### Finding the pressure at which Al2Ga3Sb2As3 (I-4m2) reaches a target minimum direct gap

To find the pressure at which the minimum direct gap of Al2Ga3Sb2As3 (I-4m2) is 0.53 eV, within 0.01 eV, I ran a series of calculations with PBEsol in SIESTA 5.4.2. I should add that I can only run the calculations at 0, 1.5, 3 and 6 GPa and at nothing in between.

I started at 0 GPa and got 0.30 eV. Because the run at the end of the range already gave too low a value, the remaining candidates all lay on one side of it. Of those, 1.5 GPa was next, and it gave 0.39 eV. The last two runs, joined by a straight line, point to about 3.8 GPa. I ran the nearest setting available, 3 GPa, which came out at 0.46 eV. This was in the right direction but still short, so I continued to 6 GPa and got 0.53 eV. Since this lies within the tolerance, the search was complete after four runs.